Using PBEsol as run in the unnamed plane-wave code, calculations are performed for NiPdSi2 (P2_1) at several values of the pressure until its lattice parameter b lies within 0.004 Å of 4.862 Å. The calculations are possible at the settings 0, 4, 8 and 12 GPa and at no others.

The first calculation, at 8 GPa, gives 4.802 Å. So far the value is too low. Since pressure usually shortens the lattice parameters, the next setting should lie on the side that corrects this, and 0 GPa was chosen. It gave 4.860 Å. This result lies close enough to the target, so no further runs are needed.